Here 12 films that contain platinum are screened for a maximum atomic spin moment of 2.7 μB, within 0.1 μB. The maximum atomic spin moment of each candidate is computed separately with PBEsol in GPAW.

The density of states near the Fermi level of each candidate is known from earlier calculations. The following table lists these values.

| candidate | crystal structure | film | DOS within 0.2 eV of the Fermi level (states/eV per atom) |
|---|---|---|---|
| CoPt2Ir(010) | – | 8 Å, Co at the surface | 1.5 |
| AlCoPtIr(110) | – | 8 Å, Pt at the surface | 1.2 |
| Fe3Ni2Pt(100) | C2/m | 11.5 Å | 0.8 |
| MnCoNiPt(110) | Pmm2 | 6.4 Å | 1.2 |
| Co2NiPt(001) | – | 9 Å, Ni at the surface | 1.3 |
| CrPtTe2(11-20) | P-3m1 | 8.4 Å | 0.7 |
| Fe3NiPt(001) | – | 13 Å, Pt at the surface | 0.9 |
| Ni3Pd2Pt(100) | – | 13 Å, Pt at the surface | 1.7 |
| Mn2PdPt(110) | Pmmm | 8.9 Å | 0.5 |
| Fe3Pt3Ge2(111) | – | 8 Å, Pt at the surface | 0.7 |
| AlCo2Pt(110) | Pmmm | 6.4 Å | 1.3 |
| VPtSi(10-10) | P6_3/mmc | 14.6 Å | 0.9 |

The choice of candidates rests on earlier results for films that contain platinum. In these, the maximum atomic spin moment is mostly smaller where the density of states near the Fermi level is higher.

The first candidate, AlCoPtIr(110), gives 1.2 μB. A result that is too low calls for a lower density of states near the Fermi level. The candidate CrPtTe2(11-20) has 0.7 states/eV per atom. It yields 2.9 μB. A straight line through the last two points indicates a density of states near the Fermi level of about 0.8 states/eV per atom, and Fe3Ni2Pt(100), whose density of states near the Fermi level of 0.8 states/eV per atom is the nearest among the rest, returns 2.9 μB. Since the result lies above the target, a crystal with a higher density of states near the Fermi level is taken next: Fe3NiPt(001), at 0.9 states/eV per atom, which gives 2.7 μB. With this result, the target of 2.7 μB is met within the tolerance. The crystal sought has thus been found.